We searched for the biaxial strain in the (001) plane at which the volume per atom of MgZnS2 (P-4m2) equals 20.726 Å³ to within 0.020 Å³. All runs used PBEsol as implemented in VASP. The accessible settings are restricted to -0.75, 0, +0.75 and +1.5 %.

A first calculation at +1.5 % yielded 21.045 Å³.

So far the result is too high. It is known that stretching a crystal usually gives it more volume. The search therefore moves to +0.75 %. There the value is 20.949 Å³.

The last two runs define a straight line that meets the target at roughly -0.99 %. The nearest setting we could use was -0.75 %, and it gave 20.724 Å³.

This lies within the tolerance of the target value. No further runs are needed.